Exercise: finding a wanted minimum direct gap among crystals that contain tin

Exercise: search 8 crystals that contain tin for a minimum direct gap of 3.880 eV. The tolerance is 0.100 eV. We calculate one candidate at a time with G0W0@PBE in ABINIT 10.8.3. The crystal structures were relaxed beforehand with PBE.

The following table lists the mean atomic mass of each candidate, which is known beforehand.

```
candidate         structure  mean atomic mass (u)
CsSnI2Cl             P4/mmm                108.17
CaSnO3     cubic perovskite                 41.36
ZnSn2SeS2              P3m1                 74.32
SnC                wurtzite                 65.36
SnSiO4                 Cmmm                 35.13
CsSnI2Cl               Pmmm                108.17
HfSnO4                 Cmmm                 60.20
RbSnIBr2             P4/mmm                 98.18
```

We can use a trend found in earlier results for crystals that contain tin. In these crystals, the minimum direct gap is mostly smaller where the mean atomic mass is higher. That guides our choice.

First we take HfSnO4. Its minimum direct gap is 3.687 eV.

The result falls short of the target. The next candidate should have a lower mean atomic mass. We take CaSnO3, whose mean atomic mass is 41.36 u, and obtain 3.821 eV.

This lies within the tolerance. The search therefore stops at this crystal.